## A chosen linear thermal expansion coefficient at 300 K for ZrInCu2 (Heusler), reached by varying the pressure

At which pressure does the linear thermal expansion coefficient at 300 K of ZrInCu2 (Heusler) reach 11.7 ×10⁻⁶/K, within 0.2 ×10⁻⁶/K? Calculations with PBEsol in VASP 6.6.1 should answer this. The available settings are 0, 2, 4, 6 and 8 GPa, and no others.

A first run at 8 GPa comes out at 9.4 ×10⁻⁶/K.

We started at the end of the range, and the result came out too low. That leaves settings on one side only. Next is 6 GPa, which gives 9.9 ×10⁻⁶/K.

The last two runs, joined by a straight line, point to about -1.2 GPa. So the next run is at 0 GPa, the nearest setting available, and it gives 12.2 ×10⁻⁶/K.

A linear estimate from the last two points puts the target near 1.3 GPa. We run the closest available setting, 2 GPa, and get 11.3 ×10⁻⁶/K.

This search comes up empty. The results for 0 GPa and 2 GPa, which are next to each other, bracket 11.7 ×10⁻⁶/K, but neither is within the tolerance. 2 GPa gets closest, at 11.3 ×10⁻⁶/K. A straight line between them crosses the target at roughly 1.1 GPa.

Every calculation mentioned above appears below, in running order.

```
pressure (GPa),linear thermal expansion at 300 K (×10⁻⁶/K)
8,9.4
6,9.9
0,12.2
2,11.3
```